We search among 9 crystals that contain selenium for one with a band gap of 3.5 eV. A difference of 0.1 eV is allowed. Each candidate is calculated in turn with HSEsol in VASP. We start from the mean atomic mass, which is known for all candidates:

| candidate | mean atomic mass (u) |
|---|---|
| Zn3CdSe4 (P-4m2) | 78.1 |
| CaMg3Se4 (Cm) | 53.6 |
| GaCuSe2 (I-42d) | 72.8 |
| ZnHgSeS (P3m1) | 94.3 |
| HgPbSeS (P3m1) | 129.7 |
| Zn3HgSe4 (P-4m2) | 89.1 |
| Hg2SeS (P-4m2) | 128.1 |
| CdHgSeS (P3m1) | 106.0 |
| Pb2SeS (P-4m2) | 131.4 |

Earlier results hold a useful hint for crystals that contain selenium. Those with a higher mean atomic mass tend to have a smaller band gap. So the mean atomic mass guides the search.

The search begins with Hg2SeS, which gives 0.0 eV. This is too low. So we pick a crystal with a lower mean atomic mass: CaMg3Se4, with 53.6 u. It gives 3.4 eV. This is the crystal we want. It took two runs to find it.